Screening crystals that contain tellurium for a target band gap

The question is which of 12 crystals that contain tellurium reaches a band gap of 0.977 eV, with a tolerance of 0.050 eV. Candidates are calculated individually with r2SCAN in GPAW. The table lists the formation energy of each candidate, taken from earlier calculations.

<table>
<tr><th>candidate</th><th>formation energy (eV/atom)</th></tr>
<tr><td>Pb6Te2Se3S (Cm)</td><td>−0.5526</td></tr>
<tr><td>Zn4HgTe5 (I-4)</td><td>−0.5014</td></tr>
<tr><td>Cd3Te2Se (C2/m)</td><td>−0.4597</td></tr>
<tr><td>BeCu2GeTe2Se2 (C2)</td><td>−0.3151</td></tr>
<tr><td>Sn2Sb2Te3S2 (Cm)</td><td>−0.1843</td></tr>
<tr><td>In2HgTe4 (I-4)</td><td>−0.4191</td></tr>
<tr><td>Ge3TeSe2 (P2/m)</td><td>−0.0760</td></tr>
<tr><td>Cu3SbTe4 (I-42m)</td><td>−0.1029</td></tr>
<tr><td>Na2Li2TeSe (R3m)</td><td>−1.1845</td></tr>
<tr><td>Pb4TeSe2S (P4/mmm)</td><td>−0.6023</td></tr>
<tr><td>CoTe (NiAs type)</td><td>0.0491</td></tr>
<tr><td>Au3PTe4 (I-42m)</td><td>0.0503</td></tr>
</table>

The candidates are crystals that contain tellurium. For such crystals that contain tellurium, earlier results link a higher formation energy with a smaller band gap in most cases. The choice relies on this link.

CoTe is calculated first and gives 0.000 eV.

The result is too low, so the next candidate has a lower formation energy: In2HgTe4, at −0.4191 eV/atom. It gives 0.982 eV.

The value falls inside the tolerance. This is the crystal the search was for.